## Determination of the biaxial strain in the (001) plane that yields a prescribed strain normal to the plane in BP (zinc blende)

At which biaxial strain in the (001) plane does the strain normal to the plane of BP (zinc blende) come to 0.783 %, within 0.200 %? This is determined below with GFN1-xTB in tblite. The settings considered here are restricted to -3, -1.5, +1.5 and +3 %.

An initial run is made at -3 % and results in 1.842 %.

It is known that a crystal that is stretched in a plane usually gets thinner across it. With the current value too high, the calculation was therefore repeated at -1.5 %, which yielded 0.912 %. This lies within the tolerance, and the search was concluded after two runs.